# Locating the strain along a shortest lattice vector under uniaxial stress that yields a desired mean nearest-neighbour distance for W2SeS3 (single layer)

This section locates the strain along a shortest lattice vector under uniaxial stress at which the calculated mean nearest-neighbour distance of W2SeS3 (single layer) equals 2.401 Å, within 0.001 Å. All runs use Stillinger-Weber in LAMMPS. Calculations are available only at -1.5, 0, +1.5 and +3 %.

The search begins at 0 %, with a result of 2.407 Å. -1.5 % is chosen next because the value is too high and stretching a crystal usually moves its atoms apart. This run gives 2.401 Å. The search is complete after two runs, since this value matches the target within the tolerance.